Searching crystals that contain cadmium for a wanted band gap

We look for a crystal with a band gap of 1.732 eV, within 0.100 eV. There are 9 crystals that contain cadmium to choose from. Each candidate is calculated on its own, with HSE06 in VASP. Before these calculations, the structures were relaxed with a different method, PBE. The mean atomic mass of each candidate is already known. It is listed below.

| candidate | structure | mean atomic mass (u) |
|---|---|---|
| ZnCdSeS | I2_12_12_1 | 72.2 |
| CdPbSe2 | P3m1 | 119.4 |
| ZrCdO3 | R32 | 50.3 |
| Cd2SeS | P3m1 | 84.0 |
| Mg4CdSe5 | R3m | 60.4 |
| KCdCl3 | Pnma | 51.6 |
| CdHg3Se4 | P-43m | 128.8 |
| CdHg3SeS3 | Amm2 | 111.2 |
| Mg2CdN2 | P-3m1 | 37.8 |

Which candidate comes next? For crystals that contain cadmium, earlier results help. A higher mean atomic mass there mostly means a smaller band gap. For ZnCdSeS, the first candidate, the band gap is 2.091 eV. The value is above the target. So the next crystal should have a higher mean atomic mass. Cd2SeS has 84.0 u, and it gives 1.670 eV. So this crystal is the one we wanted. We stop.